This search goes through 10 crystals that contain cobalt one at a time, calculating the mean nearest-neighbour distance with MACE-MPA-0 in MACE 0.3.16, until one reaches 2.490 Å within 0.010 Å.

The candidates with their known mean atomic mass:

| candidate | mean atomic mass (u) |
|---|---|
| TiAl2Co2W (Imm2) | 67 |
| TaNbCo2Ru2 (Imm2) | 99 |
| AlCoCu2 (P4/mmm) | 53 |
| Nb2Co3Ru3 (P-4m2) | 83 |
| TaNbCo6 (P4/mmm) | 78 |
| FeCo2Ni4Au (Pmm2) | 76 |
| Mg2ZnCoO4 (P4mm) | 30 |
| Co3Ru2Si10 (R-3m) | 44 |
| Co3Pt2W5 (P4/mmm) | 149 |
| CrCoTeSe (P3m1) | 79 |

Going by earlier results for crystals that contain cobalt, candidates with a higher mean atomic mass should mostly have a larger mean nearest-neighbour distance, so the choice is made on that basis. We began with FeCo2Ni4Au, which gives 2.515 Å. Above the target, hence a lower mean atomic mass: TiAl2Co2W, with 67 u, gives 2.496 Å. So this is the one, and the search is complete after two runs.